Screening of crystals of space group P-6m2 for a target density

A density of 5.39 g/cm³, within 0.40 g/cm³, is the target for a search among 13 crystals of space group P-6m2. Each candidate is calculated in turn with r2SCAN in the unnamed code. Known values of mean atomic mass for all candidates are given in the following table.

| candidate | mean atomic mass (u) |
|---|---|
| TiAl2Rh | 51.2 |
| Nb2GeSn | 94.3 |
| LuSc2AlO6 | 38.8 |
| Ta7NbN8 | 92.0 |
| Au2PdPt | 173.9 |
| HfTi3N4 | 47.3 |
| InCu6Sn | 76.9 |
| MgAg7 | 97.4 |
| VRuGe | 74.9 |
| Al3Cd | 48.3 |
| Ni2SnBi | 111.3 |
| SrCdSi | 76.0 |
| Ti12In2TlSn | 70.4 |

Earlier results for crystals of space group P-6m2 show that those with a higher mean atomic mass mostly have a higher density. For crystals of space group P-6m2, this is used to guide the choice.

The search starts with Ti12In2TlSn, which gives 6.51 g/cm³.

A lower mean atomic mass is sought because the last value is too high. The candidate TiAl2Rh (51.2 u) is taken and gives 5.58 g/cm³.

This is the crystal that was looked for. The search is concluded after two runs.